This section looks for the biaxial strain in its plane that brings the band gap of WMoSe2S2 (single layer) to 1.50 eV within 0.02 eV. Each run is a revTPSS calculation in VASP 6.6.1. The crystal structures had been relaxed with PBE before these calculations. The settings we are able to run are 0, +0.75, +1.5 and +2.25 %, and no others.

We start at +0.75 % and get 1.44 eV. That is too low. One run does not tell us which way to go, so we make a second run at 0 %, which gives 1.50 eV. That is close enough to 1.50 eV, and the search ends after two runs.